The task is to pick out, from 11 crystals that contain aluminium, one that has a minimum direct gap of 1.0 eV within 0.1 eV. We calculate the minimum direct gap for a single candidate at a time with HSE06, run in VASP. The structures used here were not relaxed with the same method but had been relaxed beforehand with r2SCAN.

The table below gives the mean atomic mass of each candidate, a value we already know before the search begins.

| candidate | structure | mean atomic mass (u) |
|---|---|---|
| ScAl2GaSe6 | R3 | 64.2 |
| Al2InAsP2 | Cm | 50.9 |
| CaAlBiO | P6_3mc | 73.0 |
| Sc3AlN4 | C2/m | 27.2 |
| MgAlGaSe4 | I-4 | 62.4 |
| YSc2AlN4 | R-3m | 32.7 |
| AlO | I4/mmm | 21.5 |
| AlB3Sb4 | P-43m | 68.3 |
| Al5InSb4As2 | P3m1 | 73.9 |
| Al2GaInSb4 | Cm | 90.7 |
| Al2GaInN4 | P3m1 | 36.8 |

We can let earlier results guide the search. Among crystals that contain aluminium, those with a higher mean atomic mass have mostly shown a smaller minimum direct gap. We begin with Sc3AlN4, whose minimum direct gap comes out as 1.4 eV. This is too high, so we next try a crystal with a higher mean atomic mass: Al2GaInN4, whose mean atomic mass is 36.8 u. It gives 2.3 eV. The result for Al2GaInN4 has moved away from the target, against our rule of thumb, which shows that the mean atomic mass is not all that matters. We continue the search from here. To bring the value down toward the target, we pick a crystal with a higher mean atomic mass, namely ScAl2GaSe6 with 64.2 u. It yields 1.8 eV. Since the result is too high, the next candidate should have a higher mean atomic mass. CaAlBiO, at 73.0 u, gives 1.4 eV. Estimate by straight line: mean atomic mass ≈ 81.8 u. Next Al5InSb4As2 (73.9 u): 1.0 eV. So this is the crystal we were looking for, with a result close enough to 1.0 eV. The search took five runs.